**Selection of a crystal from crystals that contain gallium by its band gap**

The question is which of 12 crystals that contain gallium has a band gap of 4.027 eV, within 0.200 eV. The band gap is calculated with revPBE in GPAW 26.7.0, one candidate at a time. The crystal structures had been relaxed with PBEsol before these calculations. For each candidate, the mean atomic mass is already known. It is given below.

```
candidate,structure,mean atomic mass (u)
GaIn3Sb4,P-43m,113
ScGaP2O8,P-4,25
ScAl4Ga2InO12,Pm,30
AlGaO3,R3c,29
Ga4SbAs2P,P-42m,73
Ga3InAsP3,Cm,61
YAl4GaN6,Cm,29
GaCo3Cu4,P3m1,63
ScGaBi2O6,R3,63
AlGa2InP4,Cm,51
GaCuO2,P6_3/mmc,41
GaIn2AsP2,Imm2,73
```

Earlier results cover crystals that contain gallium. Within this group, the band gap is mostly smaller when the mean atomic mass is higher. This trend guides the next choice.

The search starts with Ga3InAsP3. The calculated band gap is 1.119 eV. The result falls short. The search moves to a lower mean atomic mass. The candidate is ScGaP2O8, at 25 u. The result is 5.130 eV. A straight line through the last two results puts the target at a mean atomic mass of about 35 u. Among those left, ScAl4Ga2InO12 comes nearest, at 30 u. It gives 3.057 eV. Since the value is too low, AlGaO3 follows. Its mean atomic mass of 29 u is lower. The calculation gives 4.054 eV. This crystal matches the target of 4.027 eV. The search is complete after four runs.